### Finding a crystal with a wanted effective electron mass among crystals that contain indium

Here we look for a crystal with an effective electron mass of 0.06 mₑ, within 0.01 mₑ, among 9 crystals that contain indium. One candidate at a time is calculated with LAK using VASP. Since the band gap of each candidate was calculated earlier, we can list it right away:

```
candidate	structure	band gap (eV)
InP	wurtzite	1.383
ScInN2	P4/mmm	1.255
In4SbP3	P-43m	0.575
YAlIn2N4	Cm	1.290
Sc2Ga2InN5	R-3m	2.259
YInH6O6	P-6	3.538
ScInO3	R3c	3.543
InP	zinc blende	1.345
Al2Ga3InN6	P31m	2.794
```

Here a trend helps: among crystals that contain indium, a larger band gap mostly goes with a larger effective electron mass, according to earlier results. This guides which candidate to try next.

The first candidate is InP (wurtzite), and its effective electron mass comes out as 0.10 mₑ.

Because the result is too high, we choose ScInN2, whose band gap of 1.255 eV is smaller. Its result is 0.15 mₑ.

The result for ScInN2 moved away from the target, against the rule of thumb. So band gap is not all that counts, and the search continues. Because the result is too high, we choose In4SbP3, whose band gap of 0.575 eV is smaller. Its result is 0.06 mₑ.

That value is close enough to the target of 0.06 mₑ, and this crystal is the one the search was after. It took three runs.